We want to find the strain along [0001] under uniaxial stress at which InGaZnO4 (R3m) has a minimum direct gap of 1.185 eV, allowing a tolerance of 0.006 eV. The calculations use PBEsol in VASP 6.6.1. Only the settings -3.6, -2.4, -1.2 and 0 % were available for the runs.

A first calculation at 0 % gives a value of 1.149 eV. The starting setting was at one end of the range, and the value it produced is too low. This leaves only settings on one side to try. We therefore continue with −1.2 %, which yields 1.189 eV. The search is therefore complete after two runs.